**Tuning the density of HfTiO4 (P2/c) by biaxial strain in the (001) plane**

Which biaxial strain in the (001) plane gives HfTiO4 (P2/c) a density of 6.948 g/cm³, within 0.010 g/cm³? This is determined with PET-OMat-S in UPET 0.3.1. No settings other than -0.8, 0, +0.8 and +1.6 % are available for runs.

At 0 % the result is 7.089 g/cm³. The current value is too high. It is known that stretching a crystal usually lowers its density. The next setting is therefore +0.8 %, giving 7.019 g/cm³. A linear estimate through the last two results gives about +1.61 %. Nearest available is +1.6 %: 6.952 g/cm³. That is close enough to the target, so the search stops here.

The table below gives every run in order of execution.

| strain (%) | density (g/cm³) |
|---|---|
| 0 | 7.089 |
| 0.8 | 7.019 |
| 1.6 | 6.952 |